Finding a wanted density among crystals that contain germanium

Among 11 crystals that contain germanium, you look for a density of 13.9 g/cm³, with a tolerance of 0.3 g/cm³. The calculations run one by one in UPET with PET-OMat-S. Here is the known mean atomic mass of each candidate.

```
candidate    structure  mean atomic mass (u)
Ge4SnTe4S           Cm                    95
PdGe         NiAs type                    90
Hf2SiGeTe8        Pmmm                   123
Ge4TeSe2S       P4/mmm                    76
Ge3C               R3m                    57
Pd2Pt4Si2Ge       Immm                   125
GeSnO4         P-42_1m                    43
IrRuGePb          P4mm                   143
Pd5PtSi2Ge        Amm2                    95
TiGeSnC           Pmm2                    63
Si3Ge2C3          Cmm2                    33
```

For crystals that contain germanium, previous calculations show that mean atomic mass and density mostly rise together. A higher mean atomic mass thus points to a higher density, and we choose accordingly.

You start with Ge3C, which gives 5.4 g/cm³. To raise the value, you take IrRuGePb, with a higher mean atomic mass (143 u), and obtain 14.0 g/cm³. That matches the target of 13.9 g/cm³, and the search ends after two runs.